Calculations with VASP at the LDA level are employed to determine the strain along [001] under uniaxial stress at which the transverse strain of Sr2ZnMoO6 (Fm-3m) equals 0.31 % within 0.06 %. Only the settings -2, -1, +1 and +2 % are accessible to the calculations, which restricts the comparison to these points.

A calculation at +1 % provides the starting value of -0.31 %. The result so far was too low, and since a crystal that is stretched in one direction usually shrinks across it, the next run used -2 %, which gave 0.67 %.

On a linear estimate the target lies at about -0.9 %, and at -1 %, the nearest setting available, one obtains 0.32 %. Since this meets the target of 0.31 % within the tolerance, the search ended here, having required three runs in all.